# Strain along [100] under uniaxial stress as a handle on the density of Ta3CN2 (Amm2)

In this exercise, the strain along [100] under uniaxial stress is varied until the density of Ta3CN2 (Amm2) lies within 0.010 g/cm³ of 14.002 g/cm³. The density is calculated with PBEsol in CP2K. Runs can only be set up at the following settings: 0, +0.8, +1.6 and +2.4 %.

At 0 %, the first run gives 14.140 g/cm³.

So far the result is too high, and it is known that stretching a crystal usually lowers its density. The search therefore continues with +1.6 % and obtains 14.001 g/cm³. The target of 14.002 g/cm³ is now met within the tolerance, and the search is complete.